We screen 11 crystals with the cubic perovskite structure that contain oxygen for a density of 6.54 g/cm³, within 0.09 g/cm³, calculating one candidate after another with PBE in CP2K 2026.2.

The table lists the known mean atomic mass of every candidate.

| candidate | mean atomic mass (u) |
|---|---|
| ScBiO3 | 60.39 |
| SrTiO3 | 36.70 |
| CuWO3 | 59.08 |
| BaNbO3 | 55.65 |
| TiInO3 | 42.14 |
| SrPbO3 | 68.56 |
| LaCrO3 | 47.78 |
| ZrSnO3 | 51.59 |
| LaScO3 | 46.37 |
| TiBiO3 | 60.97 |
| SrHfO3 | 62.82 |

The choice is guided by earlier results for crystals with the cubic perovskite structure that contain oxygen: where the mean atomic mass is higher, the density is mostly higher as well. We start with SrPbO3, which gives 7.13 g/cm³. The result is too high. Next is SrHfO3, whose mean atomic mass is lower (62.82 u), giving 7.42 g/cm³. Against the rule of thumb, SrHfO3 moved the result away from the target. The mean atomic mass is not all that counts, and the search goes on. To lower the result, BaNbO3 is chosen for its lower mean atomic mass of 55.65 u. It gives 6.48 g/cm³. This crystal satisfies the target within tolerance and is the one sought.